This report tracks a search among 10 crystals of four elements for a minimum direct gap of 4.1 eV within 0.1 eV, using r2SCAN+D3(BJ) in GPAW, one candidate per run. Before these calculations, all structures had been relaxed with r2SCAN.

Known mean atomic masses of the candidates:

```
candidate	mean atomic mass (u)
ZnCdHgSe3 (P3m1)	102.55
Al2InSb2As (Cm)	81.20
Na2SrGeS4 (I-42m)	41.81
Si2GeSnO8 (C2)	31.29
CsCdIBr2 (P4/mmm)	106.41
Sr2AlBiO6 (Fm-3m)	50.72
CsCdAs3O6 (R3)	51.46
Al2GaAsP2 (I-4m2)	43.43
LaLuSi2O7 (C2)	43.82
CsGeIBr2 (P4/mmm)	98.45
```

For crystals of four elements, earlier results link a higher mean atomic mass mostly to a smaller minimum direct gap. The next candidate is chosen accordingly. Run 1, CsGeIBr2: 0.6 eV. The value falls short, so we choose a lower mean atomic mass. Na2SrGeS4, with 41.81 u, gives 2.9 eV. Too low. We move to a lower mean atomic mass and take Si2GeSnO8 (31.29 u), which gives 4.2 eV. This is the crystal that was looked for, and the search ends.